The question considered here is which share of Zr replaced by Ti gives ZrH2 (I4/mmm) a Debye temperature of 437 K, to within 8 K. It is answered with PBEsol calculations carried out in Quantum ESPRESSO 7.5. The set of settings at which calculations were possible is limited to 0, 25, 75 and 100 %.

The starting point is 75 %, for which the calculation returns 419 K. As the value is too low and the direction of change is not yet known, a further calculation is performed at 100 %. It gives 460 K. Between the adjacent settings 75 % and 100 % the result passes the target of 437 K, but neither lies within the tolerance. The nearest result is that of 75 %, namely 419 K. By linear interpolation, the target would be reached at about 86 %.